## Reaching a target minimum direct gap in ZrHf3O8 (Cmmm) by varying the shear strain between [001] and [100]

Goal: a minimum direct gap of 6.31 eV for ZrHf3O8 (Cmmm), within 0.01 eV, by choosing the shear strain between [001] and [100]. Method: PBE0@PBE, run in GPAW. The crystal structures were relaxed beforehand with PBE. Only the settings 0, +1.8, +3.6 and +5.4 % are open to us.

First run: at 0 %, the result is 6.41 eV. The first run used an extreme setting. Its value is too high. Only settings on one side remain. The next run uses +1.8 %. It gives 6.40 eV. Right direction, not yet far enough. The run at +3.6 % yields 6.37 eV. The value moved toward the target but did not reach it. We continue to +5.4 %, which gives 6.31 eV. The target was 6.31 eV. This result lies within the tolerance, so we stop after four runs.